# Tuning the density of states near the Fermi level of ReWMo2S8 (single layer) by strain along a shortest lattice vector under uniaxial stress

At which strain along a shortest lattice vector under uniaxial stress does the density of states near the Fermi level of ReWMo2S8 (single layer) reach 0.306 states/eV per atom, within 0.009 states/eV per atom? I answer this question with calculations using r2SCAN in GPAW 26.7.0. The available data are limited to the settings -2, -1, 0, +1 and +2 %.

The run at +1 %, with which I began, gives 0.234 states/eV per atom. Being below the target, this result calls for a second run to establish the direction. At 0 % I obtain 0.260 states/eV per atom.

On a linear estimate from the last two runs, the target lies at about -1.8 %. The next run was therefore at -2 %, which is as close as the settings allow, and it gives 0.409 states/eV per atom. A straight line through the last two runs reaches the target at about -0.6 %. The nearest available setting is -1 %, and there I obtain 0.307 states/eV per atom. With this result inside the tolerance, no further runs are needed. The search took four runs.